## Nb3V3Sn2 (R32): the biaxial strain in the (0001) plane that gives a wanted volume per atom

Using VASP and LDA, we sought the biaxial strain in the (0001) plane at which the volume per atom of Nb3V3Sn2 (R32) comes to 16.078 Å³, with a tolerance of 0.020 Å³. Runs are available only at -0.8, 0, +0.8 and +1.6 %.

A first calculation at 0 % yields 16.163 Å³. With the value too high and given that stretching a crystal usually gives it more volume, the search continues at -0.8 %: 16.067 Å³. The target, 16.078 Å³, is met within tolerance, and the search ends.